Target for SiGe (P2_1/m): a density of 4.051 g/cm³, within 0.010 g/cm³. I change the biaxial strain in the (001) plane and calculate each setting with Tersoff in LAMMPS 22 Jul 2025. My runs have to be done at one of -2, -1, 0, +1 and +2 %.

At 0 % the result is 3.931 g/cm³. The current value is too low, and stretching a crystal usually lowers its density. That points me to -2 %, which came out at 4.048 g/cm³. Good enough: the result is within tolerance, and I made two runs in total.